**Selection of a crystal by refractive index from crystals of four elements**

Which of 13 crystals of four elements had a refractive index of 2.33, to within 0.03, was determined by calculating one candidate at a time with PBEsol in VASP 6.6.1. Before the search, the band gap of each candidate was known from earlier calculations. The values were these.

| candidate | band gap (eV) |
|---|---|
| NaTi2BiO6 (R3) | 2.664 |
| Mg2ZnC3N6 (C2/m) | 2.856 |
| CaTi2PbO6 (Pmm2) | 2.339 |
| Ba2HfPbO6 (I4/m) | 2.249 |
| TlAgGeF6 (F-43m) | 2.862 |
| LiAl3As2Se2 (P-4m2) | 1.758 |
| LaYAl2O6 (Imm2) | 4.104 |
| MgCdSeS (Pmm2) | 1.579 |
| Mg4ZnCdO6 (P2/m) | 2.412 |
| ScAlBi2O6 (R-3) | 2.613 |
| RbTiAgO3 (C2/c) | 1.794 |
| K3Mo2BrO7 (P6_3/mmc) | 3.116 |
| Mg2Zn3CdS6 (P31m) | 2.117 |

Since earlier results for crystals of four elements had mostly paired a larger band gap with a lower refractive index, this relation was used to pick the next candidate.

1. The first candidate, K3Mo2BrO7, gave a refractive index of 1.75.
2. This was too low, so a crystal with a smaller band gap came next: RbTiAgO3, with 1.794 eV. It gave 2.11.
3. A result that low called for a smaller band gap. The next candidate, MgCdSeS, with a band gap of 1.579 eV, gave 2.35.

The result matched the target of 2.33 within the tolerance, so this crystal was the one sought.